Goal: among 15 crystals of space group I4/mmm, find one with a Fermi velocity of 14.461 ×10⁵ m/s, within 0.300 ×10⁵ m/s. Fermi velocity is calculated one candidate at a time with PBE in VASP 6.6.1.

Mean nearest-neighbour distance of the candidates, from earlier calculations:

| candidate | mean nearest-neighbour distance (Å) |
|---|---|
| In | 3.361 |
| AlAg3 | 2.865 |
| Mn3Al | 2.576 |
| NiCuIr2 | 2.626 |
| Pd3Mo | 2.742 |
| HgSb3 | 3.277 |
| TaAs2 | 2.783 |
| TaAl2Ag | 2.834 |
| HfH2 | 2.048 |
| TiAl2Co | 2.628 |
| TiAl2Ir | 2.680 |
| TiAl2Rh | 2.683 |
| Ti2Zn | 2.774 |
| NiCu2Ru | 2.573 |
| MnAu2 | 2.784 |

For crystals of space group I4/mmm, a larger mean nearest-neighbour distance has mostly gone with a higher Fermi velocity in earlier results. That trend steers the selection. Starting with HgSb3, the Fermi velocity comes out as 9.975 ×10⁵ m/s. Result too low. Next candidate In, mean nearest-neighbour distance 3.361 Å, larger than before. Result 14.340 ×10⁵ m/s. This crystal is the one the search was looking for.